At which thickness of a film with (001) faces does the density of states near the Fermi level of ZrVP (Pnma) come to 0.68 states/eV per atom, within 0.02 states/eV per atom? We answer this with PBEsol runs in the unnamed code. The only settings we can calculate are 3.9, 7.8, 11.7 and 15.6 Å.

The run at 11.7 Å gives 0.74 states/eV per atom.

Too high so far, and the direction is unclear from a single run. We add a run at 15.6 Å: 0.67 states/eV per atom. The result falls within the tolerance, and the search ends.